**On the strain along [100] under uniaxial stress needed for a given uniaxial stress in CuBiSCl2 (Cmcm)**

At which strain along [100] under uniaxial stress does the uniaxial stress of CuBiSCl2 (Cmcm) reach 0.8 GPa, within 0.1 GPa? Calculations with PBE+D3(BJ) in GPAW 26.7.0 answer this. Runs could be performed at -2, -1, +1 and +2 % and at no other settings.

A first calculation at −1 % gives −0.4 GPa.

Here the value was too low, and more stretching needs more tensile stress. The next setting chosen on that basis was +2 %, giving 0.8 GPa. Since this is within the tolerance of the target value, the search was complete after two runs.